Biaxial strain in the (001) plane as a means of fixing the in-plane stress of TiMo (Cmmm)

Aim: to find the biaxial strain in the (001) plane at which the in-plane stress of TiMo (Cmmm) reaches 2.081 GPa, within 0.200 GPa. Method: PET-OMat-S calculations in UPET. The protocol allows calculations at -1, -0.5, +0.5 and +1 % and at no intermediate or further settings.

At -0.5 % the first result is -0.934 GPa.

At this stage the result is too low, and more stretching needs more tensile stress. Setting +1 % is therefore run next. It gives 2.048 GPa.

The value is within the tolerance, which ends the search after two runs.